Candidates for a target effective electron mass among crystals of four elements

This section searches 12 crystals of four elements for one with an effective electron mass of 0.442 mₑ to within 0.040 mₑ, calculating the effective electron mass of each candidate in turn with PBE in SIESTA 5.4.2. Lattice parameters and atomic positions come from an earlier relaxation with PBEsol.

The candidates and their band gap, taken from earlier calculations:

```
candidate          band gap (eV)
RbYCdN2 (Ima2)               0.4
HfTiPb2N4 (Cm)               2.0
Rb2KCrF6 (Fm-3m)             2.5
SiGe2SnO8 (Pm)               1.5
Al2Ga2GeO8 (C2/m)            3.0
AlGa7As6P2 (Cm)              1.0
LuYSi2O7 (C2)                4.9
HfAl2PbO6 (I-42m)            2.4
ZrSn2PbO8 (Cmm2)             1.0
Hf2Si3GeN8 (Cm)              1.8
LaYSc2O6 (P-3m1)             3.3
AlGa4As4P (Cm)               1.2
```

Trend for crystals of four elements from earlier results: larger band gap, mostly larger effective electron mass. The search follows this trend. AlGa4As4P is taken first. Result: 0.071 mₑ. The result is too low. Hf2Si3GeN8, with a larger band gap of 1.8 eV, follows and gives 0.357 mₑ. A straight line through the last two results puts the target at a band gap of about 2.0 eV. Of the remaining candidates, HfTiPb2N4 comes nearest (2.0 eV). It gives 0.439 mₑ. This meets the target within the tolerance, and the search among the crystals ends here.